Here the question is which of 12 crystals that contain aluminium gives a Young's modulus of 80.1 GPa. A deviation of 3.0 GPa is allowed. The Young's modulus is calculated candidate by candidate, using EAM in LAMMPS.

The table below shows the mean nearest-neighbour distance for each candidate. These values come from earlier calculations.

| candidate | structure | mean nearest-neighbour distance (Å) |
|---|---|---|
| AlAg8 | I4/mmm | 2.88 |
| AlCoAg | P3m1 | 2.68 |
| AlNi | CsCl type | 2.45 |
| Al7Pt | Cmmm | 2.80 |
| Al2Co3Ni2Cu3 | Pm | 2.51 |
| Al12Ag3Au | Im-3m | 2.86 |
| AlCo4Ni2Pt | R-3m | 2.47 |
| Al3Ag | Cu3Au type | 2.87 |
| Al5Cu | R-3c | 2.81 |
| Al2Cu3Ag | P3m1 | 2.66 |
| AlCuPt2 | P3m1 | 2.65 |
| TiAl4Cu | Amm2 | 2.78 |

Earlier results for crystals that contain aluminium show a trend. Those with a larger mean nearest-neighbour distance mostly have a lower Young's modulus. This guides the choice. Start with AlCo4Ni2Pt. The calculation gives 140.5 GPa. The value is too high. The next crystal, Al7Pt, has a larger mean nearest-neighbour distance: 2.80 Å. It gives 106.1 GPa. Too high. The next candidate needs a larger mean nearest-neighbour distance. That is AlAg8, at 2.88 Å. Its result is 81.3 GPa. The search ends here. This crystal is the one sought.